Finding the thickness of a film with (11-20) faces at which AlN (wurtzite) reaches a target mean nearest-neighbour distance

For AlN (wurtzite), which thickness of a film with (11-20) faces brings the mean nearest-neighbour distance to 1.853 Å, within 0.001 Å? We calculate it with PET-OMat-S+D3(BJ), using UPET. The settings we can actually compute are 6.3, 7.8, 9.4 and 11 Å, and no others.

Starting from 6.3 Å, we obtain 1.826 Å.
The first run used a setting at the end of the range. Its result was too low. Only settings on one side remain. The next run uses 7.8 Å. It gives 1.844 Å.
That step went the right way but not far enough, so we go on to 9.4 Å. It gives 1.846 Å.
Good direction, not there yet. Going further to 11 Å gives 1.854 Å.
This is close enough to 1.853 Å, within the tolerance. The search ends after four runs.

The table below lists every run described above, in the order they were made.

| thickness (Å) | mean nearest-neighbour distance (Å) |
|---|---|
| 6.3 | 1.826 |
| 7.8 | 1.844 |
| 9.4 | 1.846 |
| 11 | 1.854 |